### Finding the thickness of a hydrogen-capped film with (110) faces that sets the electron affinity of SiGe (zinc blende)

For SiGe (zinc blende), we search for the thickness of a hydrogen-capped film with (110) faces that gives an electron affinity of 2.8 eV within 0.1 eV. The runs use PBE in CP2K. Before these calculations, all structures had been relaxed with PBEsol. Calculations are available only at 3.9, 5.9, 7.9 and 9.8 Å.

At 7.9 Å, the result is 3.3 eV. Too high so far. With one run, the way is unclear. We test 5.9 Å, which gives 3.1 eV. The change was in the right direction but too small. We go further, to 3.9 Å, and obtain 2.8 eV. This is within the tolerance of the target, so the search stops.